The biaxial strain in the (001) plane at which SiGeO4 (I4_1md) reaches the wanted volume per atom

In this part we want to find the biaxial strain in the (001) plane at which the volume per atom of SiGeO4 (I4_1md) reaches 8.800 Å³, within 0.010 Å³. To answer this we ran calculations with CHGNet 0.3.0 in the chgnet package. The runs were limited to -1, -0.5, 0, +0.5 and +1 %, so no other settings were available to us.

The run at 0 % comes out at 8.854 Å³. So far the value is too high. We know that stretching a crystal usually gives it more volume, so the next step was -1 %, which gave 8.741 Å³. Following a straight line through the two latest points, the target should be at roughly -0.48 %. At -0.5 %, the closest setting available, we get 8.797 Å³. That lies within the tolerance of the target, so no more runs are needed.